Target: a minimum direct gap of 1.10 eV for ZrS2 (single layer), within 0.01 eV. Variable: biaxial strain in its plane. Method: PBE in GPAW 26.7.0. The available settings are limited to -1.5, 0, +1.5 and +3 %.

First run, at 0 %: 1.17 eV. Since the value is too high and a single run gives no direction, the next run is at +3 %. Result: 1.07 eV. From a straight line through the two latest results, the target is expected near +2.1 %. At +1.5 %, the nearest setting available, the result is 1.12 eV. Settings +1.5 % and +3 % are neighbours, and the target 1.10 eV falls between their results. Both lie outside the tolerance, so no setting is accepted. +1.5 % comes closest, with 1.12 eV. By linear interpolation the target corresponds to roughly +2.1 %.